Search over the biaxial strain in the (001) plane for a target band gap of Cd4HgS5 (Imm2)

For Cd4HgS5 (Imm2), the biaxial strain in the (001) plane giving a band gap of 0.61 eV (within 0.01 eV) is determined by a series of PBEsol runs in the unnamed plane-wave code. Calculations are available for 0, +1, +2 and +3 % only.

At 0 %, the first run yields 0.63 eV. The first run was made at the extreme setting and gave a value that is too high, so only settings on one side remain. The next run, at +1 %, gives 0.61 eV. This is within the tolerance, and the search is ended.